Which of these 16 crystals that contain strontium comes to a mean nearest-neighbour distance of 3.3676 Å, within 0.0600 Å? Each is calculated in turn with MS2 using GPAW 26.7.0.

Each candidate's mean atomic mass is already available, as listed here.

| candidate | structure | mean atomic mass (u) |
|---|---|---|
| SrF2 | fluorite | 42 |
| SrTiO3 | cubic perovskite | 37 |
| SrHg | CsCl type | 144 |
| SrHfO3 | cubic perovskite | 63 |
| SrSe | rock salt | 83 |
| SrPbO3 | cubic perovskite | 69 |
| NaSrCO3F | P-6m2 | 27 |
| SrGaGeH | P3m1 | 58 |
| SrSiO3 | cubic perovskite | 33 |
| SrGaSiH | P3m1 | 47 |
| SrB6 | Pm-3m | 22 |
| SrP6 | Pm-3m | 39 |
| SrTe | rock salt | 108 |
| SrSnO3 | cubic perovskite | 51 |
| SrAlGeH | P3m1 | 47 |
| KSrCO3F | P-6m2 | 29 |

For crystals that contain strontium, previous calculations show a trend: the mean atomic mass and the mean nearest-neighbour distance mostly rise together. A higher mean atomic mass therefore suggests a larger mean nearest-neighbour distance.

Starting with KSrCO3F, we obtain a mean nearest-neighbour distance of 1.8298 Å.

The result is below the target. We turn to SrTe, whose mean atomic mass is higher at 108 u, and obtain 3.3463 Å.

The search ends with SrTe: its value of 3.3463 Å meets the target.